### Mean nearest-neighbour distance of NbFeS4 (P-6m2) as a function of biaxial strain in the (0001) plane

The aim is to establish the biaxial strain in the (0001) plane for which the mean nearest-neighbour distance of NbFeS4 (P-6m2) lies within 0.0020 Å of 2.4080 Å. To this end, runs at several settings were made with rev-vdW-DF2 in VASP. It should be understood that results can be obtained solely at 0, +1.5, +3 and +4.5 %.

The initial run is made at 0 %. It gives 2.3749 Å. At this stage the result is too low. It is known that stretching a crystal usually moves its atoms apart, and the search therefore moves to +3 %, where the value is 2.3978 Å. On a linear estimate from the preceding two runs, the target should be met near +4.3 %. The next run is at +4.5 %, the nearest setting available, and gives 2.4085 Å. This result agrees with the target of 2.4080 Å within the tolerance, and the search ends after three runs.